Which biaxial strain in the (100) plane brings the in-plane stress of Zr3HfC2N2 (Cm) to −4.16 GPa, give or take 0.80 GPa? Runs with PBE in VASP settle it. The available runs cover -1.5, -0.75, +0.75 and +1.5 % and nothing in between.

At +1.5 %, the first calculation yields 7.24 GPa. It is known that more stretching needs more tensile stress. With the current value too high, the search moves to −0.75 % and obtains −3.92 GPa. This lies close enough to the target to end the search.